**Matching a given ionisation energy among films with (110) faces that contain arsenic**

The aim is to find which of 10 films with (110) faces that contain arsenic has an ionisation energy of 5.402 eV, within 0.040 eV. The ionisation energy is calculated for one candidate at a time with HSE06 in VASP. These calculations used structures relaxed in advance with r2SCAN.

The table below lists the band gap of each candidate as obtained in earlier calculations.

| candidate | crystal structure | film | band gap (eV) |
|---|---|---|---|
| ZnSnAs2(110) | I-42d | 4.1 Å | 1.56 |
| TiRhAs(110) | half-Heusler | 8.2 Å | 0.63 |
| AlAs(110) | zinc blende | 4.0 Å | 2.75 |
| InAs(110) | zinc blende | 4.3 Å | 2.21 |
| Al7Sb2As5(110) | – | 14 Å, Sb at the surface | 0.99 |
| Al7As5P2(110) | – | 14 Å, P at the surface | 1.51 |
| In2SbAs(110) | I-42d | 6.7 Å | 0.81 |
| CdGeAs2(110) | I-42d | 8.6 Å | 1.24 |
| NiAsO4(110) | I4_1md | 13.2 Å | 1.27 |
| BSi2As(110) | I-42d | 3.6 Å | 0.73 |

Previous results for films with (110) faces that contain arsenic show band gap and ionisation energy rising together in most cases, those with a larger band gap having a higher ionisation energy. This was used to direct the search.

Starting with NiAsO4(110), the calculated value is 8.613 eV.

Since the result is too high, BSi2As(110) is chosen next for its smaller band gap of 0.73 eV. Its calculated value is 5.114 eV.

A linear estimate based on the two most recent results suggests a band gap near 0.77 eV. Calculated next is In2SbAs(110), the nearest remaining at 0.81 eV, giving 5.075 eV.

The result for In2SbAs(110) moved away from the target, contrary to the rule of thumb, so the band gap does not alone determine the outcome. The search continues. To raise the result, a candidate with a larger band gap is selected: Al7Sb2As5(110) (0.99 eV), giving 5.198 eV.

From the last two results, a linear estimate gives a band gap of roughly 1.29 eV. The nearest remaining candidate, CdGeAs2(110), has 1.24 eV and gives 5.389 eV.

This crystal is therefore the one sought.